Calculations with LDA in CP2K, done one candidate at a time, were used to find which of 10 crystals that contain zinc has a band gap of 3.14 eV, within 0.07 eV. Before these calculations, all crystal structures were relaxed with PBE. Known beforehand for each candidate is its mean atomic mass:

| candidate | structure | mean atomic mass (u) |
|---|---|---|
| Mg3Zn3P4 | P-43m | 39.30 |
| Zn2CdCu2O5 | R3m | 45.03 |
| ZnGeN2 | Pna2_1 | 41.51 |
| Zn4CdGeO6 | Cm | 45.21 |
| V3Zn3Ga2N2 | P-4m2 | 51.64 |
| ZnF2 | rutile | 34.46 |
| InGaZnO4 | R3m | 44.85 |
| MnZn3 | Cu3Au type | 62.77 |
| Mg2Zn2CdO5 | R3m | 37.18 |
| MgZnSeS | P3m1 | 50.18 |

The choice is guided by earlier results for crystals that contain zinc, where a higher mean atomic mass mostly came with a smaller band gap. The first run, for Zn2CdCu2O5, gives 0.00 eV. The result is too low. ZnF2, whose mean atomic mass is 34.46 u and so lower, gives 3.16 eV. That is close enough to 3.14 eV to be within the tolerance, so this crystal is the one sought.